Finding the pressure that gives SnTeO4 (Cmmm) a target volume per atom

Which pressure gives SnTeO4 (Cmmm) a volume per atom of 12.28 Å³, to within 0.05 Å³? Runs with PBEsol in GPAW settle the question. Only the settings 0, 5, 10 and 15 GPa are available for runs.

The search begins at 10 GPa, which gives 12.55 Å³.

So far the result is too high. We know that pressure lowers the volume per atom. This tells us which side to search, and the next run uses 15 GPa, which gives 12.28 Å³. This lies within the tolerance, so the search stops.